# Finding the biaxial strain in the (001) plane that gives HfTi3Si8 (C222) a chosen density

For HfTi3Si8 (C222), the biaxial strain in the (001) plane is sought at which the density comes to 5.265 g/cm³ (within 0.010 g/cm³). The runs use PBEsol in GPAW. Runs are possible only at the following settings: -1, 0, +1 and +2 %.

At +1 % the first run gives 5.181 g/cm³. The result so far is too low. As stretching a crystal usually lowers its density, the search moves to 0 %, which yields 5.266 g/cm³. This matches the target of 5.265 g/cm³ within the tolerance, so the search ends after two runs.